Among 14 crystals that contain lithium, we look for a minimum direct gap of 0.74 eV, within 0.10 eV. Calculations with PBE in Elk test the candidates one after another. Structure relaxation was done separately, with PBEsol. Each candidate comes with a known mean atomic mass:

| candidate | structure | mean atomic mass (u) |
|---|---|---|
| LiBr | CsCl type | 43.42 |
| Na2Li2SeS | R3m | 28.48 |
| LiSbS2 | P-3m1 | 48.21 |
| LiBeSb | P6_3mc | 45.90 |
| BaLi2Se2 | I4/mmm | 61.83 |
| Li2HfPbSe4 | Pmm2 | 89.43 |
| LiAgTe | half-Heusler | 80.80 |
| Li3Bi | P6_3/mmc | 57.45 |
| LiH | rock salt | 3.97 |
| Li3P | Fm-3m | 12.95 |
| LiBr | wurtzite | 43.42 |
| CaLiGaP2 | I-4m2 | 35.74 |
| SrLi2PbH6 | P4/mmm | 31.47 |
| Li2S | antifluorite | 15.31 |

We can use a trend here. Earlier results for crystals that contain lithium show that the minimum direct gap is mostly smaller where the mean atomic mass is higher. This points to the next candidate.

We start with LiBeSb. The result is 1.21 eV. Above target, so the search turns to a higher mean atomic mass. LiSbS2 has 48.21 u and gives 1.15 eV. That is too high. So a crystal with a higher mean atomic mass comes next: Li3Bi, whose mean atomic mass is 57.45 u. It gives 0.92 eV. A straight line through the last two results puts the target at a mean atomic mass of about 64.68 u. Of those left, BaLi2Se2 comes nearest, at 61.83 u. It gives 1.64 eV. For BaLi2Se2, the value went the wrong way. So mean atomic mass alone does not decide the result. We continue. Being above the target, the result points toward a higher mean atomic mass, so we calculate LiAgTe (80.80 u) and find 0.80 eV. That is close enough to 0.74 eV. The search ends after five runs.